The search is for a crystal among 11 crystals of space group Ia-3 whose density is 5.196 g/cm³, within 0.400 g/cm³. Candidates are calculated one at a time with PBE in VASP.

For all candidates, the mean atomic mass is known beforehand. It is listed below.

<table>
<tr><th>candidate</th><th>mean atomic mass (u)</th></tr>
<tr><td>Ga</td><td>69.72</td></tr>
<tr><td>Bi</td><td>208.98</td></tr>
<tr><td>Ni</td><td>58.69</td></tr>
<tr><td>V</td><td>50.94</td></tr>
<tr><td>Ag</td><td>107.87</td></tr>
<tr><td>Pd</td><td>106.42</td></tr>
<tr><td>Ta2N3</td><td>80.78</td></tr>
<tr><td>Br</td><td>79.90</td></tr>
<tr><td>Re</td><td>186.21</td></tr>
<tr><td>Cu</td><td>63.55</td></tr>
<tr><td>Ir</td><td>192.22</td></tr>
</table>

Among crystals of space group Ia-3, a higher mean atomic mass has mostly gone together with a higher density in earlier results, and the choice of candidates follows this trend.

The first candidate is Cu, whose density comes out as 6.570 g/cm³.

Too high a result calls for a lower mean atomic mass. The choice falls on V, whose mean atomic mass is 50.94 u, and it gives 5.426 g/cm³.

The result agrees with 5.196 g/cm³ within the tolerance, which identifies this crystal as the one sought.